This search covers 16 crystals that contain lithium. The aim is a minimum direct gap of 5.380 eV, with a tolerance of 0.200 eV, and the minimum direct gap is computed with PBE0@PBE in GPAW for one candidate at a time. Before these calculations, the structures had already been relaxed with PBEsol. Below is the mean atomic mass of each candidate, which is available before any of the new calculations.

| candidate | structure | mean atomic mass (u) |
|---|---|---|
| LiAg3S2 | Ibam | 65.8 |
| LiIO4 | I4_1/a | 33.0 |
| CaLi2SiO4 | P3_121 | 18.3 |
| Li4SiCS6 | C2 | 21.7 |
| Li7TaO6 | R3 | 23.3 |
| Li2S | antifluorite | 15.3 |
| Cs2LiYCl6 | Fm-3m | 57.4 |
| LiBr | zinc blende | 43.4 |
| LiInTe2 | I-42d | 94.2 |
| Li2TaNbO6 | Fm-3m | 38.4 |
| Li4SiO4 | Cmcm | 13.3 |
| Li2CO3 | C2/c | 12.3 |
| CsLiH2O2 | Pm | 29.0 |
| LiAg3H4F8 | R-3m | 30.4 |
| Cs2LiBiBr6 | Fm-3m | 96.1 |
| LiMgBO3 | C2/c | 15.0 |

A useful guide comes from earlier results for crystals that contain lithium: where the mean atomic mass is higher, the minimum direct gap is mostly smaller.

The first candidate is Cs2LiBiBr6, and its minimum direct gap comes out as 4.839 eV. The target lies higher, so we went to a crystal with a lower mean atomic mass: LiAg3S2, at 65.8 u, which gives 3.076 eV. Here the rule of thumb fails. LiAg3S2 moves away from the target, so more than the mean atomic mass matters. Since the value is too low, we picked LiAg3H4F8, which has a lower mean atomic mass of 30.4 u. The result is 4.709 eV. A linear estimate from the two most recent results gives a mean atomic mass of about 15.9 u. The nearest remaining crystal is Li2S, with 15.3 u, and it gives 6.092 eV. From a linear estimate through the last two points, the target corresponds to a mean atomic mass near 23.1 u. The closest candidate left is Li7TaO6, at 23.3 u, which yields 7.369 eV. Against the rule of thumb, Li7TaO6 takes us further from the target. Clearly the mean atomic mass is not the only factor. Since the value is too high, we picked CsLiH2O2, which has a higher mean atomic mass of 29.0 u. The result is 5.509 eV. This crystal meets the target within the tolerance, so no further candidates were needed after six runs.